Task: among 12 crystals of space group Amm2 that contain oxygen, find one with an effective electron mass of 0.793 mₑ (tolerance 0.070 mₑ). Method: PBEsol, in the unnamed plane-wave code, one candidate per run.

Values of band gap from earlier calculations are as follows.

| candidate | band gap (eV) |
|---|---|
| MgTiGeO5 | 2.71 |
| KScTi2O6 | 2.46 |
| ZrTiAl4O10 | 3.19 |
| ZrHfPb2O6 | 2.59 |
| Ta3NbO10 | 2.71 |
| KScZr2O6 | 3.45 |
| Zn3CdS2O2 | 0.85 |
| Ba2ZrGeO6 | 2.13 |
| Hf3Ge3N4O6 | 1.03 |
| Sc3BiSe2O4 | 0.98 |
| SrCaTi2O6 | 2.11 |
| BaTiO3 | 2.15 |

For crystals of space group Amm2 that contain oxygen, earlier results indicate that band gap and effective electron mass mostly rise together: a larger band gap usually means a larger effective electron mass. The next candidate is picked on this basis.

For ZrTiAl4O10, the first candidate, the effective electron mass is 3.829 mₑ.

Above the target, so the choice moves to a smaller band gap. Sc3BiSe2O4 (0.98 eV) gives 0.799 mₑ.

The result matches the target 0.793 mₑ, so this is the crystal looked for. The search stops after two runs.